Strain along [0001] under uniaxial stress as a means to set the transverse strain of CdS (wurtzite)

The question is at which strain along [0001] under uniaxial stress the transverse strain of CdS (wurtzite) reaches 0.7 %, within 0.1 %. Calculations with SCAN in GPAW answer it. Runs are available only at -2, -1, +1 and +2 %.

A first run is made at +2 %. The result is -0.6 %. The next run uses -1 % and gives 0.3 %. This choice follows from the last result, which was too low, and from the fact that a crystal that is stretched in one direction usually shrinks across it. A straight line through the last two points crosses the target at about -2.3 %. The run at -2 %, the nearest setting, gives 0.7 %. The target is met at -2 %, with 0.7 %. In total, three runs were made.